PET-OMat-S calculations in UPET are used to find, among 12 crystals that contain bismuth, one with a shear modulus of 28.60 GPa. A result within 2.00 GPa counts as a match. Candidates are calculated one by one.

The table lists the mean nearest-neighbour distance of each candidate, taken from earlier calculations.

| candidate | structure | mean nearest-neighbour distance (Å) |
|---|---|---|
| RbBiO3 | cubic perovskite | 2.349 |
| ThBi | CsCl type | 3.416 |
| Pt4BiSb7 | R3 | 2.715 |
| Ga2InBi2P | I-4m2 | 2.665 |
| Ni2BiAs | P-6m2 | 2.499 |
| InCuAuBi | P3m1 | 2.724 |
| AlIn3BiAs3 | R3m | 2.669 |
| LiCeBi | half-Heusler | 2.979 |
| Cs4NbBiCl12 | R-3m | 2.775 |
| LaFe2BiO6 | R3 | 2.083 |
| YFeBi2O6 | R3 | 2.137 |
| AlFe6BiN2 | Fm-3m | 2.105 |

Within crystals that contain bismuth, the shear modulus is mostly lower where the mean nearest-neighbour distance is larger. Earlier results show this trend. It guides which candidate comes next.

First candidate: RbBiO3, with a shear modulus of 64.24 GPa. Above the target. The search turns to LiCeBi, whose mean nearest-neighbour distance is 2.979 Å, a larger value. Its result is 21.85 GPa. The last two points, joined by a straight line, reach the target near a mean nearest-neighbour distance of 2.879 Å. Cs4NbBiCl12 is the nearest candidate left (2.775 Å). It gives 2.62 GPa. Cs4NbBiCl12 did not behave as the rule of thumb expects. Its result went further from the target. So the mean nearest-neighbour distance alone does not decide. Since the value lies below the target, I choose a crystal with a smaller mean nearest-neighbour distance. This is Ni2BiAs (2.499 Å), which gives 27.89 GPa. This crystal is the one sought. The search ends.